# Screening crystals that contain bismuth by maximum zone-centre phonon frequency without LO shift

We calculate the maximum zone-centre phonon frequency without LO shift of 12 crystals that contain bismuth one by one with MACE-MPA-0 in MACE until one reaches 665.58 cm⁻¹ within 20.00 cm⁻¹.

The table shows the bulk modulus of every candidate, taken from earlier calculations.

\begin{tabular}{lr}
\hline
candidate & bulk modulus (GPa) \\
\hline
La2FeBiO6 (P-6m2) & 120.7 \\
MgTiNi2Bi2 (R3m) & 76.5 \\
ScBiTeO2 (I4mm) & 78.9 \\
InCu2BiO4 (P2/m) & 95.6 \\
Sr2SnBiP2 (P4mm) & 35.6 \\
AlFe2BiO6 (R3) & 155.4 \\
Nb2Cd3Bi4 (P-43m) & 47.2 \\
AuBiP2O7 (C2) & 60.2 \\
KHf2BiO6 (C2/m) & 96.0 \\
Ni3Sn2Bi2 (Cm) & 78.8 \\
LaBiO4 (C2/c) & 108.5 \\
AlGa2InBi3As (Cm) & 40.6 \\
\hline
\end{tabular}

The search relies on earlier results for crystals that contain bismuth, in which a higher bulk modulus mostly comes with a higher maximum zone-centre phonon frequency without LO shift.

The search begins with MgTiNi2Bi2. Its maximum zone-centre phonon frequency without LO shift is 203.94 cm⁻¹. The last value lies below the target, so the next candidate needs a higher bulk modulus. We choose La2FeBiO6 (120.7 GPa), which gives 664.64 cm⁻¹. This is the crystal in question, and the search ends after two runs.